# Dependence of the band gap of Ga5InN6 (Pm) on share of Ga replaced by Al

At which share of Ga replaced by Al does the band gap of Ga5InN6 (Pm) equal 1.87 eV, within 0.06 eV? The question is answered by LDA calculations in GPAW 26.7.0. The crystal structures were relaxed beforehand with PBE, a different method from the one used for these values. No settings other than 0, 40, 60, 80 and 100 % are accessible to calculation.

Starting at 80 %, the calculation gives 2.05 eV. The result exceeds the target, but one run does not indicate the direction of change. A second run at 60 % gives 1.85 eV. This result lies within the tolerance, and the search ended. An interpolation between the runs gives about 62.0 % for exactly 1.87 eV.